### A survey of crystals of space group P4/mmm for a chosen linear thermal expansion coefficient at 300 K

Calculations with PET-OMAD-S in UPET are used to identify which of 12 crystals of space group P4/mmm reaches a linear thermal expansion coefficient at 300 K of 14.6 ×10⁻⁶/K, within 0.3 ×10⁻⁶/K, by taking the candidates one at a time. Earlier calculations give the bulk modulus of each candidate, and these values are listed in the table below.

| candidate | bulk modulus (GPa) |
|---|---|
| AgPd | 147.7 |
| Y2CdHg | 63.1 |
| NbRh | 218.2 |
| NbAlRu2 | 222.4 |
| YPbS2 | 74.9 |
| Sr2SeS | 48.7 |
| ScTiRu2 | 172.0 |
| AuPt | 218.1 |
| ScAlIn2 | 69.0 |
| K2HF | 20.7 |
| TiGaN2 | 263.1 |
| CaPb | 31.0 |

The choice of candidates is guided by what earlier results show for crystals of space group P4/mmm, namely that those with a higher bulk modulus mostly have a smaller linear thermal expansion coefficient at 300 K.

Our first calculation is for AgPd, and it returns a linear thermal expansion coefficient at 300 K of 12.8 ×10⁻⁶/K.

That result is too low, so a crystal with a lower bulk modulus comes next: YPbS2, whose bulk modulus is 74.9 GPa. It gives 14.8 ×10⁻⁶/K.

Because this result meets the target of 14.6 ×10⁻⁶/K within the tolerance, this crystal is the one the search was after.